Calculations with PBEsol, performed in Quantum ESPRESSO, are used to find the share of Cs replaced by K at which CsF (rock salt) has a lattice parameter a of 5.628 Å, allowing a deviation of 0.030 Å. Calculations are available only at the settings 0, 25, 50, 75 and 100 %.

At 75 %, the first calculation yields 5.518 Å. Since the result is too low and its dependence on the setting is not yet known, a second calculation is made at 25 %, giving 5.831 Å. A linear estimate from the last two results places the target near 57 %. The closest setting that can be used is 50 %, and it yields 5.691 Å. Between the neighbouring settings 50 % and 75 %, the result passes the target of 5.628 Å, but neither setting gives a value within the tolerance. The closest result, 5.691 Å, belongs to 50 %. A linear estimate between the two puts the target at about 59 %.